Searching crystals that contain zinc for a wanted minimum direct gap

Here it is shown how one of 13 crystals that contain zinc can be found with a minimum direct gap within 0.05 eV of 0.48 eV. Each calculation is made with PBEsol0 in PySCF 2.15.1 and covers a single candidate. For the relaxation of the crystal structures, which was done before these calculations, PBEsol had been used.

Each candidate has a known mean atomic mass, and these values are listed in the following table.

| candidate | structure | mean atomic mass (u) |
|---|---|---|
| Zn2HgTe2Se | P3m1 | 110.9 |
| ZnS | zinc blende | 48.7 |
| Zn4Te3Se | P-4m2 | 90.4 |
| ZnTe | wurtzite | 96.5 |
| ZnCd3S4 | P-4m2 | 66.4 |
| LiZnP | half-Heusler | 34.4 |
| ZnTe | zinc blende | 96.5 |
| ZnCdTe2 | P3m1 | 108.2 |
| Zn2SeS | P3m1 | 60.4 |
| Zn2CdHgS4 | P3m1 | 71.5 |
| Zn2SeS | P6_3mc | 60.4 |
| ZnO | zinc blende | 40.7 |
| LiZnAs | half-Heusler | 49.1 |

Earlier results for crystals that contain zinc show that those with a higher mean atomic mass mostly have a smaller minimum direct gap. This is used to guide the choice of the next candidate.

The first candidate is ZnO, for which a minimum direct gap of 2.55 eV is obtained. The result lies above the target. For this reason ZnCdTe2 is taken next, as its mean atomic mass is higher (108.2 u). A value of 2.04 eV is obtained. The value is too high. The next candidate is therefore Zn2HgTe2Se, whose mean atomic mass of 110.9 u is higher, and 0.45 eV is found for it. This result lies within the tolerance, and the search among the crystals is stopped here after three runs.